The target is a mean nearest-neighbour distance of 2.1246 Å for Ti7CN6 (R-3m), within 0.0007 Å, and the setting to be found is the strain along [0001] under uniaxial stress. All runs use PET-OMat-S in UPET. Runs are possible at -2.4, -1.2, 0, +1.2 and +2.4 % and at no other setting.

We start at 0 %, which gives 2.1280 Å. The value so far is too high. Since stretching a crystal usually moves its atoms apart, the next run moves to -1.2 %, which gives 2.1245 Å. That result is close enough to 2.1246 Å, and the search stops. If one interpolates between the runs, the 2.1246 Å mark would be hit at roughly -1.17 %.